Which of 10 crystals of space group P3m1 that contain nitrogen has a formation energy of -0.957 eV/atom, within 0.030 eV/atom? To answer this, candidates are calculated one after another using PBEsol in the unnamed plane-wave code. The volume per atom of each candidate is known from earlier calculations and is listed below.

| candidate | volume per atom (Å³) |
|---|---|
| TiNb2CN2 | 10.31 |
| HfNb2CN2 | 11.01 |
| Nb2V2CN3 | 9.69 |
| TaAlN2 | 11.78 |
| TaAlCN | 12.40 |
| ScAlN2 | 12.24 |
| AlGaInN3 | 12.38 |
| TiV2MoN4 | 9.01 |
| ScIn4BAs5N | 23.80 |
| ZrNb2CN2 | 11.14 |

For crystals of space group P3m1 that contain nitrogen, previous results indicate that the formation energy is mostly higher where the volume per atom is larger, and the search makes use of this.

1. The search starts with HfNb2CN2, which gives -1.191 eV/atom.
2. With the value below the target, a candidate with a larger volume per atom is needed, and TaAlCN (12.40 Å³) gives -0.501 eV/atom.
3. A straight line through the two most recent results gives an estimated volume per atom of 11.48 Å³ for the target. TaAlN2, whose volume per atom of 11.78 Å³ is the nearest available, gives -0.960 eV/atom.

This crystal is therefore the one being looked for.